**Tuning the maximum zone-centre phonon frequency without LO shift of SiSn (zinc blende) by biaxial strain in the (111) plane**

We search for the biaxial strain in the (111) plane that brings the maximum zone-centre phonon frequency without LO shift of SiSn (zinc blende) to 364.0 cm⁻¹. The tolerance is 0.5 cm⁻¹. All runs use GFN1-xTB in tblite. The settings available for runs are -0.75, 0, +0.75 and +1.5 %, and no others.

At 0 %, the first run yields 359.4 cm⁻¹.

The value is below the target. The direction is not yet known, so a second run follows at -0.75 %. It gives 363.7 cm⁻¹.

This falls within the tolerance of the target value, 364.0 cm⁻¹. The search ends after two runs.